# Adjustment of biaxial strain in the (100) plane to set the density of Nb2CN (Pm)

Calculations with CHGNet 0.3.0 in the chgnet package were used to find the biaxial strain in the (100) plane giving Nb2CN (Pm) a density of 7.842 g/cm³, within 0.007 g/cm³. Only the settings -3, -2, -1 and 0 % were available for the runs.

A first run at 0 % gave 7.799 g/cm³. The result up to this point was too low, and stretching a crystal usually lowers its density. The search therefore went on with −1 %, which gave 7.843 g/cm³. This was close enough to 7.842 g/cm³, and the search was closed after two runs.